Search among crystals that contain aluminium for a target density

Among 14 crystals that contain aluminium, a density of 5.4 g/cm³, within 0.3 g/cm³, is sought. Each candidate is calculated in turn with r2SCAN in the unnamed code. The candidates and their known mean atomic mass are as follows.

\begin{tabular}{lr}
\hline
candidate & mean atomic mass (u) \\
\hline
TaAlPb2O6 (Fm-3m) & 71.8 \\
Al3Ga3SbAs5 (P3m1) & 65.5 \\
AlWMoC (P3m1) & 79.7 \\
AlBPN (P3m1) & 20.7 \\
Ga3AlAs4 (P3m1) & 67.0 \\
AlCuSnAs2 (Pmmm) & 71.8 \\
Al2Ga4AsP5 (Pmm2) & 46.9 \\
LaHfAlPbO6 (F-43m) & 64.8 \\
Sc3Al3Ga2Pt (P-62m) & 61.1 \\
AlSe (rock salt) & 53.0 \\
Al2GaInN4 (Aem2) & 36.8 \\
CaAlGe (P-6m2) & 46.6 \\
AlInO3 (R-3c) & 38.0 \\
NbAlO4 (Cmc2\_1) & 30.6 \\
\hline
\end{tabular}

Earlier results for crystals that contain aluminium show that a higher mean atomic mass mostly goes with a higher density. This guides the choice of candidates.

For LaHfAlPbO6, the first candidate, the density is 8.7 g/cm³. Too high. Next is a crystal with a lower mean atomic mass: AlInO3, at 38.0 u. It gives 6.4 g/cm³. The last two results, joined by a straight line, suggest a mean atomic mass of about 26.3 u. The nearest candidate still available is NbAlO4 at 30.6 u. It gives 4.3 g/cm³. Drawing a straight line through the two most recent results points to a mean atomic mass of roughly 34.5 u. Among the candidates left, Al2GaInN4 lies closest, at 36.8 u, and its calculation returned 5.2 g/cm³. The result is within the tolerance. This crystal is the one sought, found after four runs.